The aim was to find the strain along [0001] under uniaxial stress that brings the volume per atom of CdSnPb2Se4 (R3m) to 26.39 Å³, within a tolerance of 0.01 Å³, on the basis of PBEsol calculations carried out in VASP 6.6.1. Runs can be carried out only at -1.6, -0.8, 0, +0.8 and +1.6 %, with no intermediate settings.

At -1.6 %, the initial run returns 26.20 Å³. It is known that stretching a crystal usually gives it more volume. As the value reached so far is too low, the search moves to the side this points to, where -0.8 % gives 26.26 Å³. The linear estimate based on the last two runs is about +0.93 %, and the closest setting that can be used, +0.8 %, gives 26.39 Å³. This value is within the tolerance, so the search ends after three runs.